### Finding the pressure that gives ZnSnO2 (P4mm) the wanted density

We want the pressure that brings the density of ZnSnO2 (P4mm) to 5.6 g/cm³, allowing 0.1 g/cm³ either way. Calculations with rev-vdW-DF2 in VASP settle this. We can only run the calculation at 0, 1.5, 3 and 6 GPa.

We start at 0 GPa, which gives 5.2 g/cm³. With the value too low at this point, the physics helps: pressure raises the density. Following that, the next setting is 3 GPa, which gave 5.8 g/cm³. The linear estimate from the last two runs is about 2.0 GPa. The nearest setting we can use is 1.5 GPa, and it gives 5.6 g/cm³. This meets the target of 5.6 g/cm³ within the tolerance, so no further runs are needed.